## Dependence of the lattice parameter a of GaInBiSb (R3m) on share of Sb replaced by As

This section finds the share of Sb replaced by As giving GaInBiSb (R3m) a lattice parameter a of 4.518 Å, within 0.007 Å, using PET-OMAD-S calculations in UPET. The permitted settings are 0, 25, 50, 75 and 100 %. No other values can be requested.

The search starts at 75 %, which gives 4.409 Å. Below target, direction unknown. Next run at 25 %: 4.496 Å. The value moved toward the target but did not reach it, so 0 % is tried next. It gives 4.532 Å. The search ends without a match. The target 4.518 Å lies between the results for the adjacent settings 0 % and 25 %, and both are outside the tolerance. 0 % comes closest (4.532 Å). A straight line between the two results gives about 10 %.

Table of runs, in the order performed:

```
share replaced (%)	a (Å)
75	4.409
25	4.496
0	4.532
```